Using VASP with PBEsol, we change the biaxial strain in the (0001) plane for Si3Ge3Sn2C2 (R3m) until its mean nearest-neighbour distance lies within 0.0020 Å of 2.2176 Å. You can run the calculation at -2.4, -1.2, 0, +1.2 and +2.4 %, but at no other setting.

A first calculation at -2.4 % yields 2.1830 Å. So far the result is too low, and stretching a crystal usually moves its atoms apart. The search therefore moves to 0 % and obtains 2.1986 Å. A straight line through the last two results points to roughly +2.9 %. We take +2.4 %, the nearest setting available, and get 2.2188 Å. The result is close enough to 2.2176 Å, and the search ends here.

The table lists all runs described above in the order in which they were made.

```
strain (%)  mean nearest-neighbour distance (Å)
-2.4                                     2.1830
0                                        2.1986
2.4                                      2.2188
```